The pressure giving a volume per atom of 11.01 Å³ ± 0.03 Å³ for W2N3 (P6_3/mmc) is sought. Runs are made with r2SCAN+D3(BJ) in VASP. The available settings are limited to 0, 1.5, 3, 4.5 and 6 GPa.

Run 1, at 0 GPa: 11.18 Å³. Result so far: too high. It is known that pressure lowers the volume per atom. Accordingly, 1.5 GPa was run next and gave 11.01 Å³. This is within the tolerance, and the search ends.